**Workflow record: minimum direct gap of ZnS (wurtzite) controlled by biaxial strain in the (0001) plane**

For ZnS (wurtzite), the biaxial strain in the (0001) plane was sought at which the minimum direct gap equalled 2.67 eV to within 0.01 eV. The runs used r2SCAN in VASP. Only the settings -1, 0, +1 and +2 % were available for the runs.

The first run, at 0 %, gave 2.79 eV. As the value exceeded the target and one run could not show the direction, a second run was made at +2 %. It returned 2.67 eV. This met the tolerance, and no further runs were needed. In total, two runs were made.